The question here is the share of Co replaced by Zn at which the lattice parameter b of Co3Ir (Cmmm) comes to 7.0903 Å, within 0.0030 Å. It is answered by calculations with PBEsol in the unnamed code. Calculations can be done at 0, 4.17, 8.33 and 16.67 % and at no other setting.

Starting at 16.67 %, the result is 7.1299 Å. A value that is too high at the outermost setting leaves a single direction open. The search therefore continues with 4.17 % and obtains 7.0883 Å. With this value the target of 7.0903 Å is met, and no further run is needed. An interpolation between runs puts the exact value of 7.0903 Å at about 4.77 %.